### Identifying a crystal of suitable shear modulus among crystals that contain iodine

To find a shear modulus of 7.7 GPa within 0.7 GPa among 11 crystals that contain iodine, the candidates are calculated one by one with PBE+D3(BJ) in GPAW.

Earlier calculations provide the mean nearest-neighbour distance for all candidates. These values are collected below.

```
candidate  structure  mean nearest-neighbour distance (Å)
ScNbP2I2          Pm                               2.5820
ZrIN            Pmmn                               2.4093
CdI2            R-3m                               2.9976
CdPbI4          P2/m                               3.0594
CdHgI4         P-4m2                               2.8276
VI2        CdI2 type                               2.8180
MgHgI4         P-4m2                               2.7922
BiI3           P-31m                               3.0955
HfAsI           P3m1                               2.7395
Mg2PI            R3m                               2.5341
CdHgI2Br2      P-4m2                               2.7416
```

Among crystals that contain iodine, a larger mean nearest-neighbour distance mostly goes with a smaller value of shear modulus, according to earlier results. The search makes use of this.

Starting with HfAsI, the shear modulus is found to be 23.7 GPa. This result is too high, so the next candidate has a larger mean nearest-neighbour distance: BiI3, with 3.0955 Å. It gives 6.1 GPa. A linear estimate from the last two results puts the target near a mean nearest-neighbour distance of 3.0631 Å. The nearest remaining candidate is CdPbI4 (3.0594 Å), which yields 7.5 GPa. The crystal therefore meets the requirement, and no further candidate is examined.